The aim here is to find at which share of Sc replaced by Al the formation energy of ScInN2 (P2/m) comes to -0.939 eV/atom, within 0.020 eV/atom. I answer this with PBEsol calculations in VASP 6.6.1. Calculations can be carried out only at the following settings: 0, 33.3, 66.7 and 100 %.

The initial calculation at 33.3 % resulted in -0.756 eV/atom.

The result is too high, but one point cannot show the direction of change, so I added a run at 0 %. This gave -0.930 eV/atom. This lies within the tolerance around the target of -0.939 eV/atom, so I ended the search after two runs.